The search covers 9 crystals that contain antimony. Target: a bulk modulus of 35.25 GPa, within 1.00 GPa. Each candidate is calculated in turn, with r2SCAN+D3(BJ) in VASP.

Each candidate has a formation energy from earlier calculations. These are listed below.

```
candidate   structure  formation energy (eV/atom)
SbAsTe3          C2/m                       −0.04
Al3GaSb2P2      P-4m2                       −0.40
BiSbTe3           R3m                       −0.20
Sb2Se3           R-3m                       −0.28
In3SbP2          P3m1                       −0.25
Mg3Sb2          P-3m1                       −0.48
Sb2Te3           R-3m                       −0.13
SbAsTeSe2        P2/m                       −0.09
Sb2TeSe2         C2/m                       −0.24
```

Among crystals that contain antimony, a higher formation energy mostly goes with a lower bulk modulus. Earlier results show this. The choice of candidate follows it.

1. The opening candidate, BiSbTe3, yields 30.68 GPa.
2. Too low. Sb2TeSe2, with a lower formation energy of −0.24 eV/atom, comes next. It yields 31.31 GPa.
3. The value lies below the target. A candidate with a lower formation energy is needed. Sb2Se3, at −0.28 eV/atom, gives 35.29 GPa.

This is the crystal that was looked for. The search took three runs.